Finding the shear strain between [1-100] and [11-20] at which WC (WC type) has the required mean nearest-neighbour distance

The aim is to find the shear strain between [1-100] and [11-20] at which the mean nearest-neighbour distance of WC (WC type) comes to 2.194 Å, within 0.001 Å, using WC calculations in GPAW 26.7.0. Calculations can be carried out only at the following settings: 0, +1.2, +2.4 and +3.6 %.

At +2.4 %, the first run gives 2.186 Å. Since the value is too low and a single run gives no direction, a second run follows at 0 %, giving 2.194 Å. The search is complete, since this value is within the tolerance.